In this part we want to find the biaxial strain in the (001) plane at which the mean nearest-neighbour distance of ZrSi2GeO8 (I-4) reaches 1.7319 Å, within 0.0010 Å. To answer this we ran calculations with SevenNet-0+D3(BJ) in SevenNet 0.13.0. The calculations could be done at -0.75, 0, +0.75 and +1.5 % only.

At 0 %, the result is 1.7210 Å. So far the value is too low. We know that stretching a crystal usually moves its atoms apart, so the next step was +1.5 %, which gave 1.7345 Å.

The target lies between the results at 0 % and +1.5 %, so we tried +0.75 %, which lies between them. It gives 1.7277 Å. The target of 1.7319 Å lies between the results for +0.75 % and +1.5 %, which are neighbouring settings, but neither result is within the tolerance. The closest one is +1.5 % with 1.7345 Å. A straight line between the two results would reach the target at about +1.21 %.